### Which biaxial strain in the (110) plane gives Ta3Au (Pm-3n) the wanted volume per atom

The target is a volume per atom of 17.84 Å³ for Ta3Au (Pm-3n), within 0.05 Å³, and the setting to find is the biaxial strain in the (110) plane. The runs used PBEsol in VASP. The available settings for runs are -3, -1.5, 0, +1.5 and +3 %, and no others.

The first setting is 0 %. The result is 17.34 Å³.

The value so far is too low. Since stretching a crystal usually gives it more volume, the next run was +3 %, which gave 17.86 Å³. This lies within the tolerance of the target, which ends the search.